**Search among sulfur-doped crystals for a target maximum gap near the Fermi level**

Of 10 sulfur-doped crystals, which reaches a maximum gap near the Fermi level of 1.304 eV, within 0.200 eV? Calculations with HSE06 in the unnamed code answer this, one candidate at a time. For each candidate, the change in volume per atom from earlier calculations is:

| candidate | crystal structure | defect | change in volume (%) |
|---|---|---|---|
| CaTiGeO5 | C2/c | S-doped, cell of 32 atoms | 4.5 |
| MgSiO3 | Pnma | S-doped, cell of 40 atoms | 4.5 |
| Sr5TeSe4 | I4/m | S-doped, cell of 40 atoms | −0.5 |
| Ba2MgP2 | Ibam | S-doped, cell of 30 atoms | −0.8 |
| CaMoO4 | I4_1/a | S-doped, cell of 24 atoms | 6.4 |
| LiH3C3N3ClO3 | R3m | S-doped, cell of 56 atoms | 1.9 |
| CuScO2 | P6_3/mmc | S-doped, cell of 32 atoms | 1.9 |
| Li7TaO6 | R3 | S-doped, cell of 56 atoms | 3.5 |
| ZnAl2O4 | spinel | S-doped, cell of 28 atoms | 4.7 |
| In3AgP2Te2 | P-4m2 | S-doped, cell of 32 atoms | 1.1 |

The choice is guided by earlier results for sulfur-doped crystals: a larger change in volume per atom usually comes with a larger maximum gap near the Fermi level.

S-doped Sr5TeSe4 is calculated first and gives 2.922 eV.

Too high. Next is a crystal with a smaller change in volume per atom: S-doped Ba2MgP2, at −0.8 %. It gives 1.276 eV.

This meets the target within the tolerance, so the search ends here with this crystal.